# A crystal with a wanted change in volume per atom among chlorine-doped crystals

Using Quantum ESPRESSO and PBE, the change in volume per atom of 12 chlorine-doped crystals is calculated candidate by candidate until one reaches 3.08 % within 0.20 %.

Here are the candidates together with their distance to the site's neighbours, taken from earlier calculations.

| candidate | crystal structure | defect | mean distance to neighbours (Å) |
|---|---|---|---|
| SnS2 | Fd-3m | Cl-doped, cell of 24 atoms | 2.811 |
| MgCd2Te2Se | P3m1 | Cl-doped, cell of 24 atoms | 2.893 |
| LiScS2 | R-3m | Cl-doped, cell of 28 atoms | 2.776 |
| Ba2HfTaO6 | P4/mmm | Cl-doped, cell of 30 atoms | 2.372 |
| Ti3NbC4 | R-3m | Cl-doped, cell of 32 atoms | 2.387 |
| ZrTe | NiAs type | Cl-doped, cell of 36 atoms | 2.873 |
| NaBr | rock salt | Cl-doped, cell of 32 atoms | 2.926 |
| Ba3HfTi2O9 | Pmm2 | Cl-doped, cell of 30 atoms | 2.543 |
| KTaO3 | P4/mmm | Cl-doped, −1% biaxial strain in the (001) plane, cell of 30 atoms | 2.301 |
| MgCdTe2 | P3m1 | Cl-doped, cell of 36 atoms | 3.045 |
| SiGeN2O | Cm | Cl-doped, cell of 30 atoms | 2.336 |
| PbS | I4/mmm | Cl-doped, −0.5% biaxial strain in the (001) plane, cell of 32 atoms | 3.119 |

Since earlier results for chlorine-doped crystals show that a larger distance to the site's neighbours mostly comes with a smaller change in volume per atom, the distance to the site's neighbours serves as a guide. We begin with Cl-doped MgCd2Te2Se and obtain 2.14 %. As the value falls short of the target, the next candidate should have a smaller distance to the site's neighbours. This is Cl-doped LiScS2, at 2.776 Å, which gives -0.17 %. The value for Cl-doped LiScS2 went the wrong way, which shows that distance to the site's neighbours alone does not decide the outcome. We go on. To bring the value up, the next candidate has a smaller distance to the site's neighbours: Cl-doped Ba2HfTaO6 (2.372 Å). It returns 3.77 %. From a linear estimate, the target corresponds to a distance to the site's neighbours near 2.443 Å. The closest remaining crystal is Cl-doped Ti3NbC4, at 2.387 Å, and its result is 3.02 %. That result matches the target of 3.08 %, and the search stops after four runs.